We look for a volume per atom of 11.683 Å³, within 0.800 Å³, among 11 crystals with the cubic perovskite structure. The candidates are calculated one after the other with PW91, run in SIESTA 5.4.2. The mean atomic mass is already known for every candidate. It is listed below.

```
candidate,mean atomic mass (u)
CaMoO3,36.8
PbZrO3,69.3
SnPbO3,74.8
BaSnO3,60.8
BaLiF3,40.3
CsCdBr3,97.0
CsHgF3,78.1
MoPbO3,70.2
CsHgCl3,88.0
SrMoO3,46.3
SrTiO3,36.7
```

A trend from earlier results guides the choice. Among crystals with the cubic perovskite structure, those whose mean atomic mass is higher mostly have a volume per atom that is larger.

1. The first candidate is CsHgCl3, which gives 31.191 Å³.
2. We are above the target, so the next crystal should have a lower mean atomic mass. CaMoO3 fits, with 36.8 u, and gives 12.414 Å³.

This crystal meets the target of 11.683 Å³. The search took two runs.